The question is at which biaxial strain in the (0001) plane the volume per atom of Hf2MoCN2 (P3m1) reaches 11.266 Å³, within 0.008 Å³. I answered it with PET-OMat-S calculations in UPET. You can't pick an arbitrary value here. Runs are possible only at -1.5, -1, -0.5 and 0 %.

A first calculation at 0 % comes out at 11.424 Å³. At this point the result is too high. The physics helps here: stretching a crystal usually gives it more volume. So -1 % is the sensible next step, and it returns 11.318 Å³. Fitting a straight line to the last two runs suggests -1.49 %. The closest setting on offer is -1.5 %, and the result is 11.270 Å³. That meets the target within the tolerance, and the search ends here.